**Search over share of Pt replaced by Au for a target Debye temperature in Pt (fcc)**

This entry records the search for the share of Pt replaced by Au at which the Debye temperature of Pt (fcc) reaches 155.44 K, within 2.00 K. Each run is a PBEsol calculation performed in Quantum ESPRESSO. Calculations are available only at the following settings: 0, 25, 50, 75 and 100 %.

The first run, at 0 %, gives 240.10 K. At the extreme setting used first, the value was too high. This leaves only the settings on one side to be tried. The run at 50 % gives 193.63 K. Linear estimation from the two latest results suggests a setting of about 91 %. The nearest one available, 100 %, returns 148.64 K. The target thus lies between the results at 50 % and 100 %, so the next run is made at 75 %, between the two. It gives 154.14 K. This is close enough to the target of 155.44 K to satisfy the tolerance. The search therefore ends, having required four runs. If the runs are interpolated, a value of precisely 155.44 K corresponds to a setting of approximately 74.2 %.